Candidates: 9 crystals that contain tellurium. The band gap of each is calculated in turn with G0W0@PBE in VASP 6.6.1 until one reaches 3.7 eV within 0.1 eV. The crystal structures were relaxed beforehand with a different method, LDA.

Known mean atomic mass for all candidates:

| candidate | mean atomic mass (u) |
|---|---|
| GeTe (R3m) | 100 |
| Be2TeSe (Cm) | 56 |
| BaTe (rock salt) | 132 |
| LiAlTe2 (R-3m) | 72 |
| Rb2TeCl6 (Fm-3m) | 57 |
| Zn2TeSe (P3m1) | 84 |
| K2TeCl6 (Fm-3m) | 46 |
| Cs2TeCl6 (Fm-3m) | 67 |
| Ge2TeS (Cm) | 76 |

Among crystals that contain tellurium, mean atomic mass and band gap mostly move in opposite directions in earlier results: a higher mean atomic mass goes with a smaller band gap. The search uses this.

Starting with Ge2TeS, the calculated band gap is 0.5 eV. To raise the value, a crystal with a lower mean atomic mass is taken: K2TeCl6, at 46 u. Its result is 3.6 eV. This crystal is the one sought. The search is complete.